# Finding the share of Br replaced by Cl that gives CsLiBr2 (P4/nmm) a specified formation energy

The task is to find the share of Br replaced by Cl at which the formation energy of CsLiBr2 (P4/nmm) reaches -1.758 eV/atom, within 0.009 eV/atom. This is answered by calculations with PBE in GPAW. Calculations can be carried out only at the following settings: 0, 25, 50, 75 and 100 %.

Starting at 100 %, the calculation gives -1.942 eV/atom. The first run, at the extreme setting, gave a value that was too low, which leaves only one direction open. The run at 50 % comes next and yields -1.843 eV/atom. Drawing a straight line through the last two points puts the target near 7 %. The next run is therefore made at 0 %, the nearest available setting, and gives -1.764 eV/atom. This is within the tolerance, and the search ends here.